**Tuning the band gap of WTeS (R3m) by pressure**

At which pressure does the band gap of WTeS (R3m) come to 0.42 eV? The tolerance is 0.01 eV. Runs are done with PBE+D3(BJ) in GPAW 26.7.0. The choice is limited to 0, 1, 2 and 4 GPa. Runs at other settings are not possible.

First setting 0 GPa. The value comes out as 0.51 eV. An extreme setting was used for the first run. The value it gave was too high. The search can only move one way from there. 1 GPa came next. It gave 0.46 eV. A straight line through the last two runs reaches the target at about 1.8 GPa. The nearest available setting is 2 GPa. It gives 0.42 eV. The value is within the tolerance. The target was 0.42 eV. Runs made: three runs.